## Setting the in-plane stress of Cu2ZnSnSe4 (I-42m) by variation of biaxial strain in the (001) plane

Using LDA in VASP, runs on Cu2ZnSnSe4 (I-42m) are made at several values of biaxial strain in the (001) plane until the in-plane stress comes to -0.56 GPa, within 0.10 GPa. It should be recorded that runs were possible at -1.6, -0.8, +0.8 and +1.6 % and at no other settings.

At +1.6 %, the result was 1.16 GPa. The present result is too high, and because more stretching needs more tensile stress, the appropriate side of the range is clear. The next run, at -0.8 %, returned -0.61 GPa. The target is thus met within the tolerance, and the search concludes. For a result of exactly -0.56 GPa, interpolation between the runs indicates about -0.732 %.